# NbN (WC type): setting the mean nearest-neighbour distance by biaxial strain in the (0001) plane

The question is which biaxial strain in the (0001) plane brings the mean nearest-neighbour distance of NbN (WC type) to 2.221 Å, within 0.001 Å. Calculations with PBE in GPAW answer it. The available settings are -1, 0, +1 and +2 %. No others can be run.

The first run, at 0 %, gives 2.231 Å.

So far the result is too high. Since stretching a crystal usually moves its atoms apart, the next setting is −1 %. It gave 2.221 Å. This matches the target within the tolerance. The search ends here.